Pressure as a means of setting the density of CoNiRuSi6 (I4mm)

This section determines the pressure at which CoNiRuSi6 (I4mm) attains a density of 5.40 g/cm³, within 0.01 g/cm³, using PBEsol calculations carried out in GPAW 26.7.0. Calculations are available at 0, 1.5, 3, 4.5 and 6 GPa and at no other settings.

A first calculation is made at 0 GPa and returns 5.32 g/cm³. So far the result is too low. It is known that pressure raises the density, and this points the search toward 1.5 GPa. The value there is 5.36 g/cm³. A linear estimate from the last two results puts the target near 3.0 GPa. The closest setting that can be used is 3 GPa, where the result is 5.40 g/cm³. Since this falls within the tolerance, the search is complete.